The question is which biaxial strain in the (0001) plane gives FeF3 (R-3c) a band gap of 4.046 eV, within 0.009 eV. It is answered by calculations with PBE+U, carried out in VASP. Each structure had first been relaxed with PBE. Calculations are available only at the following settings: -1.5, 0, +1.5 and +3 %.

Starting at 0 %, the result is 4.105 eV. Too high so far. To find out which way to move, a second run is made at +1.5 %, and it yields 4.048 eV. This is within the tolerance, and the search ends after two runs.